### A crystal with a target maximum zone-centre phonon frequency without LO shift among crystals of space group R3m that contain iodine

I searched 10 crystals of space group R3m that contain iodine for a maximum zone-centre phonon frequency without LO shift of 197 cm⁻¹, with a tolerance of 6 cm⁻¹, calculating one candidate at a time with PET-MAD-S 1.6 in UPET. Here is the volume per atom for each candidate, taken from earlier calculations:

| candidate | volume per atom (Å³) |
|---|---|
| NaAsIN | 19.8 |
| Mg2AsI | 31.9 |
| CsKICl | 43.0 |
| Cs3RbLi2In2I12 | 41.2 |
| ZnCdAsI | 30.9 |
| CdHgAsI | 33.8 |
| Cs2GaTlI3F3 | 34.8 |
| Cd2PI | 31.7 |
| LiCuIBr | 26.3 |
| PbSb2P2I2 | 29.3 |

In earlier results for crystals of space group R3m that contain iodine, the ones with a larger volume per atom mostly had a lower maximum zone-centre phonon frequency without LO shift, which is what I used here.

First I calculated Cd2PI and got 307 cm⁻¹.

With the value too high, the next candidate is Cs3RbLi2In2I12, with a larger volume per atom (41.2 Å³). It yields 248 cm⁻¹.

This is too high, so a crystal with a larger volume per atom is next: CsKICl, with 43.0 Å³. It gives 129 cm⁻¹.

After three runs, I have to stop here without a match. Going by the results so far and the rule I used to choose candidates, the crystal I'm after should have a volume per atom between 41.2 Å³ and 43.0 Å³, but none of the candidates I haven't tried yet falls in that range. The closest I got was 248 cm⁻¹ for Cs3RbLi2In2I12.